# Choice of a crystal with a prescribed density from crystals of space group C2/m

I searched 11 crystals of space group C2/m for a density of 4.74 g/cm³ within 0.30 g/cm³. The density of each candidate was computed individually with PET-OMAD-S in UPET.

For all candidates the mean atomic mass is known beforehand, as shown here.

```
candidate,mean atomic mass (u)
RuGe,86.8
Y9Sc2InN12,48.9
LiCuO2,25.6
Hf3Ti2TaN6,74.7
Ti3CN2,30.6
YAg2PS4,58.0
Hf3CN2,95.9
BaSi2,64.5
Sn2Pb3S5,101.9
Zr3CN2,52.3
Sr2CaMgCu4P4,51.5
```

The choice was guided by earlier results for crystals of space group C2/m, in which a higher mean atomic mass mostly came with a higher density. I began with Ti3CN2, which gave 5.37 g/cm³. With the result too high, a lower mean atomic mass was called for, and LiCuO2 (25.6 u) came next, giving 4.58 g/cm³. This crystal is the one that was sought, and the search ended after two runs.